This section seeks the share of Mo replaced by W that brings the density of NbMo3Se8 (Pmm2) to 7.35 g/cm³ within 0.09 g/cm³, using a series of r2SCAN+D3(BJ) calculations in GPAW 26.7.0. The set of settings at which calculations were possible is limited to 0, 33.3, 66.7 and 100 %.

The search begins at 100 %, where the value obtained is 8.50 g/cm³. A value that is too high at an extreme setting leaves only one direction open. Accordingly, 66.7 % was examined next, and it gave 7.92 g/cm³. The last two results, joined by a straight line, indicate a setting of about 34 %. The next run uses the closest available value, 33.3 %, and gives 7.35 g/cm³. The target is thus reached within the tolerance, and the search ends here.